The aim is to find, among 12 crystals that contain oxygen, one with a band gap of 7.04 eV to within 0.20 eV. Each candidate was calculated in turn with MVS in VASP 6.6.1. Relaxation of the structures had been done with r2SCAN ahead of these runs. Each candidate's mean atomic mass, already known, is given below.

\begin{tabular}{lr}
\hline
candidate & mean atomic mass (u) \\
\hline
Y6O (P-31m) & 78.5 \\
Al2O3 (Cmcm) & 20.4 \\
Sr2HfTiO6 (I4/m) & 49.8 \\
ZnAlNO (Pmc2\_1) & 30.6 \\
SrO (rock salt) & 51.8 \\
MgCdO2 (I-42d) & 42.2 \\
Sc6O (P-31m) & 40.8 \\
SrCaO2 (P-3m1) & 39.9 \\
CaAlNO (Pmc2\_1) & 24.3 \\
SiSn3O8 (P-4m2) & 42.7 \\
Bi4TeSO4 (Cmmm) & 106.0 \\
SiO2 (P3\_221) & 20.0 \\
\hline
\end{tabular}

The choice is guided by earlier results for crystals that contain oxygen: in these, a higher mean atomic mass usually comes with a smaller band gap.

The first candidate is SrCaO2, with a band gap of 3.93 eV.

Too low. A lower mean atomic mass should help, so SiO2 (20.0 u) comes next, giving 7.11 eV.

This meets the target of 7.04 eV, so it is the crystal in question.